Biaxial strain in the (0001) plane required for a target mean nearest-neighbour distance in La3YO6 (R-3)

A target mean nearest-neighbour distance of 2.3104 Å, with a tolerance of 0.0010 Å, is set for La3YO6 (R-3). The required biaxial strain in the (0001) plane is located by calculations with PBE in VASP 6.6.1. Only the settings -3, -2, -1 and 0 % are available for runs.

A value of 2.3201 Å results from the initial run at 0 %.
The value obtained so far is too high. Since stretching a crystal usually moves its atoms apart, -2 % was run next, and 2.3099 Å was obtained.
The tolerance is met, and the search is concluded after two runs.
Interpolation between the runs places exactly 2.3104 Å at about -1.90 %.